The aim is to find the pressure at which GaSb (zinc blende) has a volume per atom of 26.80 Å³, within 0.20 Å³. The volume per atom is calculated with PBEsol in Quantum ESPRESSO. Runs are possible only at the following settings: 0, 2, 4, 6 and 8 GPa.

At 0 GPa, the first calculation yields 28.48 Å³.
The current value is too high. Since pressure lowers the volume per atom, the next run moves to 2 GPa, which gives 27.50 Å³.
A straight line through the two latest results gives about 3.4 GPa. The nearest setting that can be used is 4 GPa. It gives 26.69 Å³.
This meets the target of 26.80 Å³: at 4 GPa the value is 26.69 Å³. The search took three runs.